We search for the shear strain between [010] and [100] that brings the mean nearest-neighbour distance of FeCoNiPt (Pmmm) to 2.543 Å within 0.003 Å, using EAM in LAMMPS. We can run calculations only at 0, +1.5, +3 and +4.5 %.

Starting at +3 %, the result is 2.506 Å.
Too low. Since one point does not fix the direction, a second run at +1.5 % follows and yields 2.525 Å.
The straight line through the two latest runs hits the target at about +0.1 %. We take 0 %, the nearest setting, and obtain 2.544 Å.
This is close enough to 2.543 Å to meet the tolerance, so no further runs follow.